Sought: a crystal among 11 crystals that contain zinc whose mean nearest-neighbour distance is 1.471 Å, within 0.030 Å. The mean nearest-neighbour distance is obtained with r2SCAN in VASP, for one candidate at a time.

The candidates are listed below together with their known mean atomic mass.

```
candidate    structure  mean atomic mass (u)
Zn2Hg3Se2S3         Cm                  98.7
ZnHgSeS         P4/mmm                  94.3
ZnCdC2N4         P-3m1                  32.2
MgZnCd2Se4         R3m                  78.8
La2Zn6Ge2Sn       Amm2                  84.9
MgSc4ZnS8        F-43m                  37.6
ZnPbSe2         P4/mmm                 107.6
MgZnSe2           R-3m                  61.9
ZnCdHgTe3         P3m1                 126.9
Zn2CdSe2S           P1                  72.2
Hf2Zn2GeO8        C2/m                  53.0
```

In the earlier results for crystals that contain zinc, the mean nearest-neighbour distance was mostly larger for crystals whose mean atomic mass is higher. This trend guided the order in which candidates were examined.

1. MgSc4ZnS8 is calculated first. A mean nearest-neighbour distance of 2.449 Å is obtained.
2. The last value lies above the target. Moving to a lower mean atomic mass, ZnCdC2N4 (32.2 u) is calculated, and 1.492 Å is obtained.

The target of 1.471 Å is matched within the tolerance by this crystal, and the search was closed after two runs.